The aim here is to find which of 13 crystals that contain indium has a volume per atom of 10.10 Å³ within 0.60 Å³, calculating the volume per atom with revPBE+D3(BJ) in CP2K 2026.2 for one candidate at a time. Known values of the mean atomic mass for all candidates are collected in the following table.

```
candidate,structure,mean atomic mass (u)
AlGaIn2O6,P-6m2,42.23
In2AsP,P3m1,83.88
AlGa2InO6,R3,37.72
In3SbPN,P3m1,85.20
GaInP2,P-4m2,61.62
In5Cu3Sn3Sb,Amm2,103.55
AlIn6P7,R3m,66.62
Al2InAsP2,P3m1,50.94
GaInP2,Cm,61.62
In6TeC3S2,Cm,76.39
AlGa2InS6,R3,47.36
AlIn2Sb3,P3m1,103.65
In2Ge2O7,Fd-3m,44.26
```

For crystals that contain indium, previous results indicate that the volume per atom is mostly larger when the mean atomic mass is higher, and the search made use of this. The first candidate is GaInP2 (Cm), whose volume per atom comes out as 22.55 Å³. Since the result lies above the target, the next candidate has a lower mean atomic mass. It is AlGa2InO6, at 37.72 u, and it gives 10.25 Å³. That matches 10.10 Å³ within the tolerance, so this crystal is the one being looked for.